# Locating a given minimum direct gap among crystals that contain aluminium

This record addresses the following question: which of 12 crystals that contain aluminium has a minimum direct gap of 4.507 eV, within 0.100 eV? The minimum direct gap is calculated for one candidate at a time with PBE+D3(BJ) in CP2K 2026.2. The geometries used here were obtained from an earlier relaxation with LDA. Listed below is the mean atomic mass of each candidate, which is known beforehand.

| candidate | structure | mean atomic mass (u) |
|---|---|---|
| Al2GaInN4 | P-42m | 37 |
| GaAlAs2 | Cm | 62 |
| AlN | zinc blende | 20 |
| Al5GaN6 | P31m | 24 |
| Al3GaSbAs3 | Cm | 62 |
| AlGa2InO6 | R3 | 38 |
| LaAlO3 | R-3c | 43 |
| AlIn3As3P | R3m | 78 |
| Al2In2As3P | R3m | 67 |
| Ga3AlAs4 | Cm | 67 |
| Al4C3 | R-3m | 21 |
| La2AlGaO6 | R-3 | 47 |

The choice of candidate is guided by earlier results for crystals that contain aluminium: where the mean atomic mass is higher, the minimum direct gap is mostly smaller.

LaAlO3 is taken first. Its minimum direct gap comes out as 3.962 eV. Since the result is below target, AlGa2InO6 is chosen for its lower mean atomic mass of 38 u. It gives 3.124 eV. The result for AlGa2InO6 moved away from the target, contrary to the rule of thumb. The mean atomic mass therefore does not determine the outcome alone. Since the result is below target, Al4C3 is chosen for its lower mean atomic mass of 21 u. It gives 2.063 eV. Contrary to the tendency assumed, Al4C3 gives a result further from the target. Other factors besides the mean atomic mass evidently play a part. Since the result is below target, AlN is chosen for its lower mean atomic mass of 20 u. It gives 4.545 eV. This crystal is the one that was sought, and the search ends here.